### Searching crystals that contain scandium for a crystal with a given effective electron mass

Target: an effective electron mass of 0.22 mₑ, within 0.04 mₑ, among 12 crystals that contain scandium. Each candidate is calculated with PBE in Quantum ESPRESSO, one after the other.

For each candidate, the minimum direct gap is already known from earlier calculations:

| candidate | minimum direct gap (eV) |
|---|---|
| Sc2GaIn3N6 (Cm) | 0.790 |
| ScGaN2 (Pna2_1) | 3.296 |
| Sc2Ga2SiO8 (C2/m) | 3.067 |
| Sc3InN4 (Pm-3m) | 0.753 |
| Sc2Ti2O7 (Fd-3m) | 2.362 |
| Sc2SiGeO7 (Cm) | 4.499 |
| Sc2InN3 (Immm) | 1.647 |
| Sc2Al2InN5 (R-3m) | 1.709 |
| Sc2GaInN4 (P3m1) | 1.342 |
| ScAlBi2O6 (Imm2) | 2.160 |
| CuScO2 (R-3m) | 2.220 |
| ScAlIn2N4 (I-42m) | 1.603 |

Earlier results for crystals that contain scandium show that those with a larger minimum direct gap mostly have a larger effective electron mass. The search uses this to choose the next candidate. First calculated is Sc2GaIn3N6. Its effective electron mass comes out as 0.11 mₑ. Since the value is below the target, a crystal with a larger minimum direct gap is chosen next. This is Sc2GaInN4, at 1.342 eV, and it gives 0.21 mₑ. The value meets the target 0.22 mₑ within the tolerance, so this crystal is the result of the search.